## Choosing one of the crystals that contain titanium by its mean nearest-neighbour distance

In this part I wanted to find out which of 16 crystals that contain titanium has a mean nearest-neighbour distance of 2.37 Å, within 0.03 Å. I calculated the mean nearest-neighbour distance for one candidate at a time with PBEsol in VASP. I started from the known mean atomic mass of the candidates, listed below.

```
candidate,structure,mean atomic mass (u)
Ti3W5,R32,133
Zr2TiNbSi4,Pmm2,54
TiMnO3,R-3,30
TiAl5,C2/m,30
HfTiO4,Pnc2,48
TiHgPd2,Heusler,115
Sr2TiSnS6,P-3m1,53
Ti2GeSnO8,R3m,35
KLaTiSnO6,F-43m,44
Ca2ZrTiO6,P4mm,32
Ba2SrHfTi2O9,Cmmm,52
Zr2HfTiSi4Ge4,C2,68
Zr2HfTiO8,R3m,45
TiNbMo2N4,Cm,49
HfTi2NbO8,Cmmm,41
TiNi3PtSi,P3m1,75
```

Earlier results for crystals that contain titanium show that those with a higher mean atomic mass mostly have a larger mean nearest-neighbour distance. I used this to guide my choice.

1. The first candidate I calculated was HfTiO4, and its mean nearest-neighbour distance came out as 1.91 Å.
2. The value was too low. I therefore picked TiNi3PtSi, with a higher mean atomic mass of 75 u, and got 2.39 Å.

That meets the target of 2.37 Å within the tolerance, so this is the crystal I wanted, found after two runs.